We look for the biaxial strain in the (001) plane at which Al2CuAgSe4 (I-4) has a minimum direct gap of 1.019 eV. A difference of 0.006 eV is allowed. The runs use PBE+D3(BJ) in CP2K 2026.2. The crystal structures were relaxed beforehand with PBEsol. Only a fixed set of settings can be used. These are -2, -1, 0, +1 and +2 %.

At 0 %, the first run gives 0.950 eV.
This is too low. One run does not show which way to go, so we try -2 %. It gives 1.016 eV.
The value matches 1.019 eV within the tolerance, and no further run is needed.